**How to find the strain along [100] under uniaxial stress that gives SrO2 (I4/mmm) a wanted density**

At which strain along [100] under uniaxial stress does the density of SrO2 (I4/mmm) reach 4.736 g/cm³, within 0.004 g/cm³? We answer this with calculations using HSE06 in the unnamed plane-wave code. Runs are available at -2, -1, 0, +1 and +2 % and at no other settings.

Starting at +1 %, the calculation returns 4.717 g/cm³. It helps to recall that stretching a crystal usually lowers its density. With the value too low, this points us toward 0 %, which gives 4.738 g/cm³. That result is close enough to 4.736 g/cm³, and we can stop.